## Finding the biaxial strain in its plane at which Ga6Te3Se2S (single layer) reached a chosen band gap

For Ga6Te3Se2S (single layer), the biaxial strain in its plane was varied to bring the band gap to 1.958 eV, within 0.020 eV. Each run was an HSE06@PBE calculation in GPAW. For the geometry, structures that had previously been relaxed with PBE were used. We were able to run the calculations at 0, +1, +2 and +3 % and at no other settings.

The first setting tried was 0 %, and the result was 2.150 eV. Since the first run had been at the end of the available settings and its value was too high, the remaining candidates all lay on one side. Running +2 % next gave 1.971 eV. This result was close enough to the target of 1.958 eV, and the search was stopped after two runs.